# Finding a chosen minimum optical phonon frequency in one of the crystals of space group R-3m

Candidates: 9 crystals of space group R-3m. Wanted: a minimum optical phonon frequency of 50.6 cm⁻¹, tolerance 3.0 cm⁻¹. The minimum optical phonon frequency is computed candidate by candidate with PBE in the unnamed plane-wave code. The mean atomic mass is already known for every candidate:

| candidate | mean atomic mass (u) |
|---|---|
| In2Ni3Cu3 | 75 |
| Sc5PN4 | 31 |
| Hg2AsBr | 139 |
| B6Sb | 27 |
| Cr7W6 | 113 |
| Al4CuIr | 61 |
| KYS2 | 48 |
| In2SbP | 96 |
| AlIn | 71 |

Known trend for crystals of space group R-3m: as mean atomic mass rises, minimum optical phonon frequency mostly falls. The choice of candidates follows this.

The first candidate is Sc5PN4. Its minimum optical phonon frequency comes out as 110.4 cm⁻¹. Too high. So the next pick has a higher mean atomic mass. In2Ni3Cu3, with 75 u, gives 45.0 cm⁻¹. By a straight line through the last two points, the target lies at a mean atomic mass of about 71 u. The next pick is AlIn (71 u), which gives 48.7 cm⁻¹. This crystal fits. The search is complete after three runs.